Searching crystals of space group Cm for a wanted minimum direct gap

The question is which of 13 crystals of space group Cm has a minimum direct gap of 3.948 eV, within 0.200 eV. The minimum direct gap is calculated with mBJ in VASP, one candidate at a time. The crystal structures had been relaxed with PBE before these calculations. Below is the mean atomic mass of each candidate, which is already known.

| candidate | mean atomic mass (u) |
|---|---|
| MgZn2O3 | 33.84 |
| AlGaInN3 | 42.26 |
| AlGaInSb3 | 96.13 |
| MgZn3Cd3O7 | 47.83 |
| AlGaInP3 | 50.74 |
| AlGaInAs3 | 72.72 |
| Sc3AlO6 | 25.78 |
| Al2GaIn2P5 | 50.82 |
| ScAl4InN6 | 29.31 |
| Si2Ge | 42.93 |
| ScAlGaInO6 | 35.25 |
| Sc2SiGeO7 | 27.51 |
| Ba3Ti2SnO9 | 51.36 |

Earlier results for crystals of space group Cm show that those with a higher mean atomic mass mostly have a smaller minimum direct gap. I used this to choose the candidates.

First candidate: MgZn3Cd3O7, giving 2.024 eV.

That is too low, so the next candidate has a lower mean atomic mass: Sc3AlO6, at 25.78 u. It gives 5.000 eV.

A linear estimate through the last two results puts the mean atomic mass at about 33.57 u. The nearest remaining crystal, MgZn2O3 at 33.84 u, gives 3.197 eV.

The last two results give a linear estimate of about 30.48 u for the mean atomic mass. Among the remaining candidates, ScAl4InN6 is nearest at 29.31 u. It gives 3.953 eV.

This crystal is the one being sought, so the search ends after four runs.